Which of the crystals of three elements has the minimum direct gap we want

Here is how I searched the 11 crystals of three elements for one with a minimum direct gap of 3.03 eV, to within 0.20 eV. Each minimum direct gap was calculated separately with HSE06@PBE in GPAW 26.7.0. For the structures, I took the ones previously relaxed with PBEsol. The table below lists the mean atomic mass of each candidate, which was already known.

| candidate | structure | mean atomic mass (u) |
|---|---|---|
| Mg2SeS | Cm | 39.91 |
| AlGa5N6 | R3 | 38.30 |
| MgSiO3 | R3c | 20.08 |
| CaY2Se4 | spinel | 76.25 |
| NaAgCl2 | R-3m | 50.44 |
| CsKS | half-Heusler | 68.02 |
| NaGaH4 | P4_2/nmc | 16.12 |
| Zn2SnS3 | P3m1 | 57.61 |
| Al4Sb3P | Pmm2 | 63.02 |
| Mg3ZnO4 | Pmmm | 25.29 |
| CaZn2P2 | P-3m1 | 46.56 |

The choice was guided by earlier results for crystals of three elements, where those with a higher mean atomic mass mostly have a smaller minimum direct gap.

My first choice was Mg3ZnO4, and its minimum direct gap turned out to be 5.42 eV. Since the result was above the target, I moved to NaAgCl2, with a higher mean atomic mass of 50.44 u, and got 4.17 eV. A linear estimate from the last two results gives a mean atomic mass of roughly 73.38 u, so I took CaY2Se4, the nearest of those left at 76.25 u, and got 3.12 eV. This is therefore the crystal the search was meant to find, reached after three runs.